Here the question is which crystal among 12 crystals of space group P2/m reaches a formation energy of −1.6693 eV/atom, within 0.0900 eV/atom. We calculate the formation energy candidate by candidate with PBEsol in CP2K.

We can use the mean atomic mass, which is already known for all candidates, and which the table below lists.

```
candidate,mean atomic mass (u)
Y6ScGaN8,47.5
Au3PdSn4,146.5
Cr3WSb4,103.4
PdSnTe2S2,90.7
ZrHf2TiN4,69.0
Na3Cr3GeO8,28.4
SrTiZn4Sb4,88.4
In2Ag9Sn,109.9
ZrHf2MoN4,75.0
Ta3Ag,162.7
TaNbS5,62.0
Co5Si3Ge2,52.4
```

Among crystals of space group P2/m, earlier results show that the formation energy is mostly higher when the mean atomic mass is higher, which gives us a sensible order in which to test the candidates.

The calculation for Ta3Ag, our first candidate, yields 0.2274 eV/atom. Because the value is above the target, we look for a lower mean atomic mass and take ZrHf2MoN4 (75.0 u). Its result is −1.6491 eV/atom. The search among the crystals is complete, since this one meets the target of −1.6693 eV/atom.